## The lattice parameter a of PbSe (rock salt) as a function of pressure: locating a target value

Using PET-OMAD-S in UPET 0.3.1, we search for the pressure at which the lattice parameter a of PbSe (rock salt) equals 6.105 Å, give or take 0.007 Å. Calculations are available only at 0, 1, 2 and 4 GPa, so the answer has to be one of these settings.

We begin at 2 GPa and obtain 6.026 Å. The value so far is too low. Since pressure usually shortens the lattice parameters, the next setting to try is 1 GPa, which gives 6.064 Å. Drawing a straight line through the last two results, we expect the target near -0.1 GPa. We therefore run at 0 GPa, the closest available setting, and obtain 6.104 Å. That is close enough to 6.105 Å, and the search stops after three runs.